# Biaxial strain in the (0001) plane as a means of setting the density of Ru6WMo (P-6m2)

At which biaxial strain in the (0001) plane does the density of Ru6WMo (P-6m2) come to 13.014 g/cm³, within 0.030 g/cm³? This question is addressed by PET-OMat-S calculations performed with UPET. Runs are available exclusively at -2, -1, 0, +1 and +2 %, and no intermediate settings were examined.

At 0 %, the first run returns 12.873 g/cm³.

The result to date is too low. It is established that stretching a crystal usually lowers its density, so the search continues with -2 %, for which a value of 13.202 g/cm³ is obtained.

A straight line through the last two runs reaches the target at approximately -0.9 %. The nearest available setting, -1 %, gives 13.035 g/cm³.

The result agrees with 13.014 g/cm³ to within the tolerance, so the search ends here, after three runs in total.

The table below collects every run reported here, in the sequence in which it was performed.

| strain (%) | density (g/cm³) |
|---|---|
| 0 | 12.873 |
| -2 | 13.202 |
| -1 | 13.035 |